Worked exercise: from a list of 14 films with (100) faces, identify one with an ionisation energy of 3.85 eV, give or take 0.10 eV. The calculations use r2SCAN in the unnamed plane-wave code and are done one by one. Before these calculations were made, each structure was relaxed using PBEsol. We begin with the band gap of each candidate, known from previous calculations and set out below.

| candidate | crystal structure | film | band gap (eV) |
|---|---|---|---|
| CsAg3S2(100) | C2/m | 14.6 Å | 0.8 |
| Al3Ga2Sb5(100) | C2 | 19.4 Å | 0.6 |
| Ga5SbAs2P2(100) | Imm2 | 8.0 Å | 0.9 |
| Cs3Rb3IBr2Cl3(100) | Cmm2 | 8.7 Å | 4.4 |
| Ca4Bi2O(100) | I4/mmm | 9.4 Å | 0.4 |
| CuBiTeO(100) | P4/nmm | 8.0 Å | 0.2 |
| SiGe(100) | C2/c | 9.6 Å, H-capped | 1.3 |
| Li3PS4(100) | I-42m | 11.1 Å | 2.6 |
| Cs2NF(100) | Imm2 | 7.4 Å | 1.0 |
| Y2O3(100) | C2/m | 4.5 Å | 3.6 |
| Bi2SeO2(100) | I4/mmm | 7.7 Å | 1.7 |
| Li2VAlO4(100) | – | 10 Å, V at the surface | 0.9 |
| HfSiO4(100) | Pmn2_1 | 4.5 Å | 3.5 |
| AlIn2SbP2(100) | Imm2 | 10.5 Å | 0.9 |

For films with (100) faces, earlier results indicate that the ionisation energy is mostly higher where the band gap is larger. We let this steer the search. The first candidate is Bi2SeO2(100), whose ionisation energy comes out at 4.99 eV. Too high, so a smaller band gap is wanted. We take CuBiTeO(100) (0.2 eV), which yields 3.86 eV. CuBiTeO(100) meets the target with 3.86 eV, after two runs.